The task is to find which of 11 crystals that contain silicon has a formation energy of −2.8122 eV/atom, to within 0.0900 eV/atom. Calculations with PBE in VASP 6.6.1 give the formation energy of one candidate at a time. The following table reports the mean nearest-neighbour distance of each candidate as known from earlier calculations.

<table>
<tr><th>candidate</th><th>structure</th><th>mean nearest-neighbour distance (Å)</th></tr>
<tr><td>YCu2SiGe</td><td>I4mm</td><td>2.524</td></tr>
<tr><td>Mg3SiSn2N6</td><td>P31m</td><td>1.918</td></tr>
<tr><td>PdPtSi2</td><td>Cc</td><td>2.449</td></tr>
<tr><td>Si2GePbO8</td><td>Pm</td><td>1.861</td></tr>
<tr><td>Si9Sn</td><td>I-4</td><td>2.391</td></tr>
<tr><td>Pd4SiGe</td><td>P-6</td><td>2.518</td></tr>
<tr><td>MnAlCoSi</td><td>F-43m</td><td>2.441</td></tr>
<tr><td>NbWMo2Si8</td><td>I-4m2</td><td>2.638</td></tr>
<tr><td>SiO2</td><td>R32</td><td>1.629</td></tr>
<tr><td>Pd2Si</td><td>I4/mmm</td><td>2.483</td></tr>
<tr><td>ZrHf2SiO8</td><td>I-4m2</td><td>1.853</td></tr>
</table>

Earlier results indicate that, within crystals that contain silicon, the formation energy is mostly higher where the mean nearest-neighbour distance is larger. This trend guides the selection.

The search starts with MnAlCoSi, whose formation energy comes out at −0.4440 eV/atom. The value lies above the target, and SiO2, with a smaller mean nearest-neighbour distance of 1.629 Å, comes next. The calculation yields −2.7829 eV/atom. This crystal is the one the search looks for, so the search ends.